One of 8 crystals of space group R-3c is to be found whose maximum zone-centre phonon frequency without LO shift is 706 cm⁻¹, to within 10 cm⁻¹. PET-OMat-S calculations in UPET 0.3.1 treat one candidate at a time. From earlier calculations, the candidates have the following volumes per atom:

```
candidate  volume per atom (Å³)
NaNO3                     13.05
Al5Ru                     15.05
ScCoO3                     9.66
Al2S3                     17.54
NbAl5                     16.37
Ga2S3                     18.77
YCoO3                     10.39
In2S3                     22.93
```

The choice uses a trend from earlier results for crystals of space group R-3c: where the volume per atom is larger, the maximum zone-centre phonon frequency without LO shift is mostly lower.

The first candidate is Al5Ru. Its maximum zone-centre phonon frequency without LO shift comes out as 391 cm⁻¹.

The result is below the target. A smaller volume per atom is needed, so YCoO3 (10.39 Å³) comes next and gives 627 cm⁻¹.

Too low, so next a crystal with a smaller volume per atom: ScCoO3, at 9.66 Å³. It gives 709 cm⁻¹.

This crystal meets the target 706 cm⁻¹, and the search ends.